This section looks for the pressure that brings the density of ZrTiO4 (P-4m2) to 5.484 g/cm³ within 0.010 g/cm³. Each run is an rSCAN calculation in VASP. The settings we are able to run are 0, 2.5, 5 and 10 GPa, and no others.

We start at 0 GPa and get 5.336 g/cm³. It helps to remember that pressure raises the density. Our value is too low, so 5 GPa is the next setting on the right side, and it gives 5.478 g/cm³. The result lies within the tolerance, which completes the search.